The question is which of 10 crystals of space group P3m1 has a mean nearest-neighbour distance of 2.383 Å, within 0.010 Å. I calculate the mean nearest-neighbour distance for one candidate at a time with PBEsol in VASP 6.6.1.

I use the known mean atomic mass of each candidate, given in this table:

| candidate | mean atomic mass (u) |
|---|---|
| Zn6Te5Se | 92 |
| Sn3C | 92 |
| Al2GaInP4 | 45 |
| Zn4CdS5 | 53 |
| Cd2PI | 96 |
| Cu2TeS | 72 |
| Ni3Pt2Si3Ge2 | 80 |
| TaAl2WN4 | 59 |
| MnFe2NiGe2 | 62 |
| AlIn7Sb5N3 | 93 |

Earlier results for crystals of space group P3m1 show that those with a higher mean atomic mass mostly have a larger mean nearest-neighbour distance. I use this to guide the choice of the next candidate.

My first calculation is for Zn6Te5Se. It gives 2.579 Å. The last value is too high. I continue with Cu2TeS, whose mean atomic mass of 72 u is lower, and get 2.313 Å. From a straight line through the previous two points, I expect the target at a mean atomic mass of roughly 77 u. I calculate Ni3Pt2Si3Ge2 (80 u), the nearest one left, and obtain 2.386 Å. That matches the target of 2.383 Å within the tolerance, and I stop after three runs.